### Tuning the density of Ga3AlN4 (Pm) through the biaxial strain in the (001) plane

The aim of this part of the work was to locate the biaxial strain in the (001) plane for which the density of Ga3AlN4 (Pm) equals 5.51 g/cm³ within a tolerance of 0.01 g/cm³. The calculations were carried out with SevenNet-l3i5 in SevenNet. Since runs are possible only at -3, -2, -1 and 0 %, the answer is restricted to these values.

Starting at 0 %, we obtain 5.30 g/cm³.

It is known that stretching a crystal usually lowers its density. As the current result was too low, this pointed to −1 % as the next setting, and the run there gave 5.37 g/cm³.

A straight line through the last two results reaches the target at about −3.0 %. The nearest available setting is −3 %, which gives 5.51 g/cm³.

The result is thus within the tolerance, and the search concluded after three runs in total.